Which of 11 crystals of space group R3c has a band gap of 2.94 eV, within 0.20 eV? I calculate the band gap with r2SCAN in the unnamed plane-wave code, one candidate at a time.

The table gives the mean nearest-neighbour distance of each candidate, taken from earlier calculations.

| candidate | mean nearest-neighbour distance (Å) |
|---|---|
| CaHgI3 | 3.1777 |
| Ag3AsO4 | 1.9098 |
| HgPbF3 | 2.4070 |
| NaNbO3 | 1.9870 |
| NaNbSe3 | 2.5119 |
| KTaS3 | 2.4647 |
| TiZnO3 | 1.8888 |
| NaNbS3 | 2.3858 |
| TiCrO3 | 1.9676 |
| ScAlO3 | 1.9102 |
| LiNbO3 | 1.9129 |

My choice was guided by earlier results for crystals of space group R3c. In these, a larger mean nearest-neighbour distance mostly comes with a smaller band gap.

For CaHgI3, the first candidate, I get 0.00 eV. Too low, so next comes NaNbSe3 with a smaller mean nearest-neighbour distance of 2.5119 Å, giving 0.85 eV. That is too low, so I take a crystal with a smaller mean nearest-neighbour distance next: NaNbO3, with 1.9870 Å. It gives 3.33 eV. That is too high, so I take a crystal with a larger mean nearest-neighbour distance next: NaNbS3, with 2.3858 Å. It gives 1.17 eV. I am ending the search without a match. From the results so far and the rule that guided the search, the crystal I want should have a mean nearest-neighbour distance between 1.9870 Å and 2.3858 Å, but none of the untried candidates falls in that range. The closest result was that of NaNbO3, at 3.33 eV.